A search was made for the thickness of a film with (110) faces at which the ionisation energy of AlSb (zinc blende) equals 5.09 eV to within 0.02 eV, using RPBE as implemented in VASP. Only the settings 4.4, 8.8, 13.2 and 17.6 Å can be examined, as the runs are restricted to these values.

A first run at 8.8 Å produces 4.81 eV. This is too low, and a single run does not show in which direction to move, so a second calculation is made at 4.4 Å. It gives 5.08 eV. That result falls within the tolerance, which brought the search to an end.